Using UPET 0.3.1 with PET-OMat-S, the search determines the share of As replaced by N at which the lattice parameter a of GaAs (zinc blende) equals 4.5531 Å, within a tolerance of 0.0600 Å. Calculations are limited to a fixed set of settings, namely 0, 25, 50, 75 and 100 %.

Starting at 25 %, the workflow obtains 5.4498 Å.
As the result is too high and the direction of change is not yet known, the workflow tries 0 % next and obtains 5.7554 Å.
Following a straight line through the previous two runs, the target should lie near 98 %. The nearest setting that can be used is 100 %, and it yields 4.5478 Å.
Since the result falls inside the tolerance, the search is complete after three runs.